To find the biaxial strain in the (001) plane giving NbSbO4 (Pna2_1) a strain normal to the plane of -0.31 % (tolerance 0.04 %), a series of PBEsol calculations was run in the unnamed plane-wave code. Calculations are available only at the following settings: -1, -0.5, +0.5 and +1 %.

The first run, at +0.5 %, gives -0.20 %.

The last value is too high. Because a crystal that is stretched in a plane usually gets thinner across it, the search moves to +1 %. The result there is -0.41 %. Settings +0.5 % and +1 % are adjacent among those available, and the target of -0.31 % lies between their results. Neither result is within the tolerance. The closest is that of +1 %, at -0.41 %. Linear interpolation between the two results reaches -0.31 % at about +0.76 %.